The aim is to find which of 16 crystals that contain indium has an elastic constant C12 of 40 GPa, to within 3 GPa. The elastic constant C12 is calculated for one candidate at a time with PET-MAD-S 1.6 in UPET 0.3.1. Previously calculated values of the volume per atom are as follows for each candidate.

\begin{tabular}{lrr}
\hline
candidate & structure & volume per atom (Å³) \\
\hline
InAg2Au & P-3m1 & 18.794 \\
In5TlBi6 & P-4m2 & 30.772 \\
AlGa2In3P6 & P3m1 & 23.016 \\
In5Sb3PN & R3m & 28.799 \\
NaInF4 & R-3m & 12.688 \\
ScAlIn2N4 & P3m1 & 13.981 \\
Ga5In3As4N4 & P3m1 & 18.341 \\
NbInSi2O8 & I-4m2 & 10.626 \\
In3AgSb2Te2 & P-4m2 & 34.527 \\
In3Cd2Ag3 & P-6m2 & 20.779 \\
AlInB2As4 & R3m & 19.313 \\
Y2In5N7 & R-3m & 13.088 \\
AlInSe3 & R32 & 23.103 \\
AlInTe2 & R-3m & 28.604 \\
RbSrInP2 & P-4m2 & 37.376 \\
AlIn6P7 & R3m & 24.934 \\
\hline
\end{tabular}

Among crystals that contain indium, a larger volume per atom has mostly gone with a lower elastic constant C12 in earlier results. The search uses this to pick the next candidate. The first candidate is AlInSe3, with an elastic constant C12 of 62 GPa. Too high, so In5TlBi6 is chosen next for its larger volume per atom of 30.772 Å³. Its result is 42 GPa. That matches the target of 40 GPa, and the search stops after two runs.